Task for Pt5TeSe8S (P3m1): tune the biaxial strain in the (0001) plane until the density hits 9.44 g/cm³, within 0.01 g/cm³. All runs use rev-vdW-DF2 in VASP 6.6.1. The only settings we can calculate are 0, +0.75, +1.5 and +2.25 %.

We start at 0 % and get 9.47 g/cm³. So far the value is too high, and stretching a crystal usually lowers its density. This points to +1.5 % as the next setting. It gives 9.41 g/cm³.

The linear estimate from the last two runs points to +0.75 %. We run at +0.75 %, the closest setting we have, and get 9.44 g/cm³. That is within the tolerance. The search takes three runs in total.